Target: band gap of 2.5 eV ± 0.2 eV among 13 crystals that contain silicon. Candidates are calculated one by one with PBE0 in VASP. The calculations used structures previously relaxed with PBE. Candidates with their known mean atomic mass:

| candidate | structure | mean atomic mass (u) |
|---|---|---|
| MgAu2SiS4 | Pmn2_1 | 71.8 |
| ZrSiO4 | Pmc2_1 | 30.6 |
| HfSi2O6 | C2 | 36.7 |
| Hf2SiGeO8 | P-1 | 48.8 |
| ZrSiC2 | P6_3mc | 35.8 |
| Si3Ge7 | R3m | 59.3 |
| SnSiO4 | Cmmm | 35.1 |
| Li2Sc2SiGe3O12 | P1 | 27.1 |
| Li2Ga2SiGe3O12 | P1 | 29.6 |
| Si2GeN4 | I-42d | 26.4 |
| SnSiO4 | P-3m1 | 35.1 |
| HfTiSi2O8 | P1 | 34.2 |
| TiPtSi | half-Heusler | 90.3 |

For crystals that contain silicon, earlier results link mean atomic mass and band gap: where the mean atomic mass is higher, the band gap is mostly smaller. This sets the order of the search.

The search starts at HfSi2O6, which gives a band gap of 7.5 eV. Too high. MgAu2SiS4, whose mean atomic mass is 71.8 u, is higher in mean atomic mass and gives 3.5 eV. Too high, so a crystal with a higher mean atomic mass is next: TiPtSi (mean atomic mass 90.3 u). It gives 2.4 eV. This crystal is the one that was looked for, and the search ends.